### Finding a specified band gap among crystals of three elements

Among 11 crystals of three elements, we seek one whose band gap equals 1.518 eV within 0.100 eV. The band gap is computed with RPBE+D3 in GPAW, for a single candidate per run. The crystal structures had been relaxed with PBE before these calculations.

The table below lists the mean atomic mass of each candidate, which is already known.

```
candidate           mean atomic mass (u)
Na2CdSn (P6_3/mmc)                    69
Mg2Ga2O5 (P2_1/m)                     30
MgGeO3 (R32)                          29
GaInN2 (R3m)                          53
GaAsO4 (P3_121)                       35
Mg2Al2O5 (P-1)                        20
GaInO3 (R3c)                          47
AlIn5N6 (P3m1)                        57
GaInBi2 (R3m)                        151
In2AsP (Cm)                           84
SrPbO3 (Cmcm)                         69
```

Among crystals of three elements, a higher mean atomic mass mostly goes with a smaller band gap, as earlier results show. We use this to choose which candidate to calculate.

The first candidate is Mg2Al2O5. Its band gap comes out as 3.517 eV. That is too high, so a crystal with a higher mean atomic mass is next: Na2CdSn, with a mean atomic mass of 69 u. It gives 0.000 eV. A straight line through the two latest points gives a mean atomic mass of about 48 u. The nearest candidate left is GaInO3 (47 u), which gives 1.489 eV. This crystal is therefore the one we were looking for, and the search ends after three runs.